This report tracks a search for the shear strain between [0001] and [1-100] that brings the band gap of ScInN2 (R-3m) to 1.874 eV within 0.006 eV, using PBE in CP2K. Runs are possible only at 0, +1.8, +3.6 and +5.4 %.

Run 1 at +5.4 % gives 1.762 eV. Since the first run, at an extreme setting, came out too low, settings on only one side are left. Next: +1.8 %, giving 1.834 eV. A linear estimate from the last two runs puts the target near -0.2 %. We run at 0 %, the closest available setting, and get 1.874 eV. This is within tolerance of the target, so the search ends.